### Setting the mean nearest-neighbour distance of BN (single layer) by varying the biaxial strain in its plane

Our question concerns BN (single layer): which biaxial strain in its plane yields a mean nearest-neighbour distance of 1.4590 Å within 0.0020 Å? We proceed by running r2SCAN calculations in VASP. Calculations are available only at -1, 0, +1 and +2 %, so the answer has to be one of these settings.

The search opens with a run at 0 %, which gives 1.4444 Å. With the value too low, the relevant fact is that stretching a crystal usually moves its atoms apart. Accordingly the next run uses +1 %, giving 1.4588 Å. We have thus reached 1.4590 Å within the tolerance, and the search finishes here.